Which of 9 crystals that contain potassium has an elastic constant C12 of 35.48 GPa, to within 2.00 GPa? To answer this, the elastic constant C12 is calculated for one candidate at a time, with r2SCAN+rVV10 in VASP. For each candidate, the volume per atom is already known from previous calculations. These values are collected below.

```
candidate  volume per atom (Å³)
KNbO3                      12.7
KCdF3                      16.8
KCdCl3                     27.5
KNiF3                      12.7
KTaO3                      12.7
KMgF3                      12.4
KTaS3                      22.5
KCoF3                      13.0
KTaSe3                     26.0
```

Within crystals that contain potassium, earlier calculations suggest that a larger volume per atom usually comes with a lower elastic constant C12. That tendency guides which candidate is tried next. The search begins with KNiF3, for which the calculation gives 50.93 GPa. As the result lies above the target, the next choice is KCdF3, with a larger volume per atom of 16.8 Å³. It gives 35.60 GPa. This crystal meets the requirement, and the search is complete.